Search among 15 crystals that contain lithium for a Young's modulus of 197.40 GPa, within 5.00 GPa. Each Young's modulus is calculated separately, with PET-OMAD-S in UPET.

Earlier calculations give the mean nearest-neighbour distance of each candidate:

| candidate | structure | mean nearest-neighbour distance (Å) |
|---|---|---|
| Li2AgAu | Heusler | 2.665 |
| Li2HgSiSe4 | Aem2 | 2.378 |
| Li2Ga2InAs | P3m1 | 2.702 |
| LiBiTe2 | R-3m | 3.018 |
| Li8Te3S | Pm-3m | 2.615 |
| LiScPd2 | P4/mmm | 2.723 |
| Na5Li3Te4 | P-43m | 3.005 |
| LiOsO3 | R3c | 1.929 |
| Li2SiO3 | Cmc2_1 | 1.725 |
| Li2RuSb2 | Cmcm | 2.736 |
| SrLi2GeS4 | I-42m | 2.381 |
| Na7LiSe4 | P-43m | 2.870 |
| Li4Al2CdPd | R3m | 2.609 |
| Li2O | antifluorite | 1.983 |
| LiZn2 | P6/mmm | 2.546 |

Among crystals that contain lithium, earlier results link the two properties. When the mean nearest-neighbour distance is larger, the Young's modulus is mostly lower. The choice follows this.

The search begins with LiBiTe2, whose Young's modulus is 43.64 GPa. The value falls short. The choice moves to a smaller mean nearest-neighbour distance: LiOsO3, at 1.929 Å. It gives 200.53 GPa. This is the crystal that was sought.